## Which of the crystals that contain lanthanum reaches the wanted basal-plane product of resistivity and mean free path

Which of 9 crystals that contain lanthanum has a basal-plane product of resistivity and mean free path of 17.544 ×10⁻¹⁶ Ω m², within 0.200 ×10⁻¹⁶ Ω m²? The candidates were calculated one at a time with PBEsol in VASP 6.6.1 to answer this. Earlier calculations give the Fermi velocity of every candidate, and these values are collected in the following table.

\begin{tabular}{lrr}
\hline
candidate & structure & mean Fermi velocity (×10⁵ m/s) \\
\hline
LaHfN2 & R-3m & 7.21 \\
La2CCl & R-3m & 4.98 \\
LaGe2 & I4/mmm & 6.20 \\
LaZrN2 & R-3m & 7.41 \\
LaC2 & I4/mmm & 7.45 \\
La2HC & R-3m & 4.17 \\
LaAlSi & P-6m2 & 4.14 \\
La2CF & R-3m & 5.62 \\
LaSi2 & I4/mmm & 6.45 \\
\hline
\end{tabular}

Earlier results for crystals that contain lanthanum show that those with a higher Fermi velocity mostly have a smaller basal-plane product of resistivity and mean free path, and this guided the choice of candidates.

LaZrN2 is taken first, and its basal-plane product of resistivity and mean free path comes to 13.064 ×10⁻¹⁶ Ω m². To raise the value, the search moves to a lower Fermi velocity and takes LaHfN2 (7.21 ×10⁵ m/s), which gives 12.273 ×10⁻¹⁶ Ω m². The value for LaHfN2 runs counter to the rule of thumb and moves away from the target, so the Fermi velocity alone does not settle the matter, and the search continues. Since the result lies below the target, the next candidate has a lower Fermi velocity. It is LaSi2, at 6.45 ×10⁵ m/s, and it gives 17.427 ×10⁻¹⁶ Ω m². That matches 17.544 ×10⁻¹⁶ Ω m² within the tolerance, so this crystal is the one being looked for.